Biaxial strain in the (001) plane as a control parameter for the density of HfPtSi (half-Heusler)

The target is a density of 11.94 g/cm³ for HfPtSi (half-Heusler), with an accepted deviation of 0.02 g/cm³. The required biaxial strain in the (001) plane is found from a series of PET-OMat-S calculations in UPET. Calculations can be performed only at -1.2, 0, +1.2 and +2.4 %.

The first run is made at +2.4 % and gives 11.50 g/cm³.

Because stretching a crystal usually lowers its density and the current value is too low, +1.2 % is chosen for the next run. It yields 11.66 g/cm³.

The last two runs are joined by a straight line, which meets the target at roughly -0.9 %. A run at -1.2 %, the nearest available setting, yields 11.94 g/cm³.

This is within the tolerance around the target of 11.94 g/cm³, and the search is ended after three runs.